In this example we wanted to know at which biaxial strain in the (0001) plane the strain normal to the plane of Hf5Se4S6 (P3m1) reached -1.278 %, within 0.100 %. We answered this with SevenNet-0+D3(BJ) calculations in SevenNet 0.13.0. We restricted ourselves to -2, -1, +1 and +2 %, because no calculations could be carried out at any other setting.

We began with a run at +1 %, which gave -0.647 %. At this point the value was too high. We knew that a crystal that is stretched in a plane usually gets thinner across it, so we chose +2 % as the next setting, on the side that this pointed to. It gave -1.270 %. This met the target of -1.278 % within the tolerance, so we stopped.